Which of 9 crystals with the Heusler structure that contain palladium has a minimum optical phonon frequency of 113.47 cm⁻¹, to within 3.00 cm⁻¹? The minimum optical phonon frequency is calculated for one candidate after another with PET-MAD-S 1.6 in UPET 0.3.1. Earlier calculations already provide volume per atom for all candidates, summarised in this table.

| candidate | volume per atom (Å³) |
|---|---|
| LiGaPd2 | 13.551 |
| LiPd2Sn | 15.612 |
| LiPd2Ge | 13.688 |
| Zr2ZnPd | 18.470 |
| Hf2ZnPd | 17.791 |
| LiGa2Pd | 14.313 |
| LiIn2Pd | 17.631 |
| LiCdPd2 | 15.490 |
| Ag2PdSn | 17.851 |

Guiding the choice is a rule from earlier results for crystals with the Heusler structure that contain palladium: as volume per atom rises, minimum optical phonon frequency mostly falls.

1. A first calculation on Hf2ZnPd yields 54.09 cm⁻¹.
2. Too low. Next is LiGaPd2, whose volume per atom of 13.551 Å³ is smaller, with a result of 141.51 cm⁻¹.
3. Next, LiCdPd2 is chosen, since its volume per atom of 15.490 Å³ lies nearest to the 14.911 Å³ given by a straight line through the last two results. It gives 129.91 cm⁻¹.
4. Since the result is above the target, LiPd2Sn is chosen next for its larger volume per atom of 15.612 Å³. Its result is 113.97 cm⁻¹.

Here the result is within the tolerance around the target 113.47 cm⁻¹, so this is the crystal sought.